Progress on finding the biaxial strain in the (001) plane that gives MnCdTe2 (Cm) the wanted in-plane stress

Our aim was to locate the biaxial strain in the (001) plane at which MnCdTe2 (Cm) has an in-plane stress of 1.37 GPa, allowing a deviation of 0.10 GPa, and we did this through a series of PBEsol calculations in VASP. Our runs are restricted to -2, -1, +1 and +2 %, which means any answer must come from among these points.

The search opened with a run at +1 %, which gave 0.65 GPa.

Since more stretching needs more tensile stress, and the value found so far was too low, the search shifted to +2 %, where the result was 1.31 GPa. Since this is within the tolerance, the search was complete.